The goal was to find, among 14 crystals that contain cadmium, a crystal with an effective electron mass of 0.258 mₑ, give or take 0.020 mₑ. Candidates were calculated one by one with PBE in SIESTA. For each candidate, the minimum direct gap was known from previous calculations. These values are collected in the following table.

```
candidate      structure  minimum direct gap (eV)
ZnCd3Hg2Te6         P3m1                    0.304
ZnCdSnO3            Pmm2                    0.941
Zn3CdTe3S             Pm                    0.891
Cd4TeS3             Amm2                    0.329
MgCdGe2O4             Pm                    1.552
Cd5PbSe6            P3m1                    0.926
Zn4CdO5             Imm2                    0.491
Mg2ZnCdO4             Cm                    1.405
Mg3Zn2CdSe6         P3m1                    1.299
Zn2CdTe3            Imm2                    0.953
Mg2Cd2HgS5          P3m1                    0.884
Mg3ZnCd2Se3S3         Cm                    1.700
SrCdF4              R-3m                    4.428
ZnCd3Se4            P2_1                    0.813
```

For crystals that contain cadmium, earlier results suggested that a larger minimum direct gap usually meant a larger effective electron mass, so the search followed that lead. Cd4TeS3 was calculated first. Its effective electron mass came to 0.087 mₑ. The value was too low, pointing to a larger minimum direct gap. The next candidate, Mg3Zn2CdSe6 with 1.299 eV, gave 0.127 mₑ. The result fell short, so a crystal with a larger minimum direct gap came next. Mg3ZnCd2Se3S3, at 1.700 eV, gave 0.161 mₑ. Too low, and the search moved to a larger minimum direct gap, choosing SrCdF4 (4.428 eV), which gave 0.536 mₑ. The search ended without a match. Judging by the results so far and the rule that had guided the search, the crystal we wanted should have had a minimum direct gap between 1.700 eV and 4.428 eV, yet none of the untried candidates fell in that range. The closest result, after four runs, was that of Mg3ZnCd2Se3S3, at 0.161 mₑ.